At which biaxial strain in the (001) plane does the band gap of MgSiN2 (Pna2_1) reach 3.868 eV, within 0.020 eV? We answer this with PBEsol+D3 calculations in SIESTA 5.4.2. The geometries used here come from earlier relaxations with PBE. Only the settings -0.8, 0, +0.8 and +1.6 % are available for runs.

We start at 0 % and obtain 3.989 eV. Since the value is too high and the direction is unknown, we try +0.8 %. This gives 3.859 eV.

This falls within the tolerance. The search is complete after two runs. Between the runs, the value of 3.868 eV itself is reached at roughly +0.745 %.